To find the biaxial strain in the (10-10) plane that brings the maximum zone-centre phonon frequency without LO shift of SiGe (P3m1) to 474.42 cm⁻¹, within a tolerance of 0.80 cm⁻¹, a sequence of PET-MAD-S 1.6 calculations was run with UPET. Only the settings -1, 0, +1 and +2 % are accessible to the calculations, which restricts the comparison to these points.

The search begins at 0 %, where the result is 481.50 cm⁻¹. The result exceeds the target, but one run alone does not reveal which way to move, so a further calculation at +1 % follows and gives 477.43 cm⁻¹. On a linear estimate the target lies at about +1.7 %, and at +2 %, the nearest setting available, one obtains 474.45 cm⁻¹. As this result falls within the tolerance around the target of 474.42 cm⁻¹, the search stopped at this point.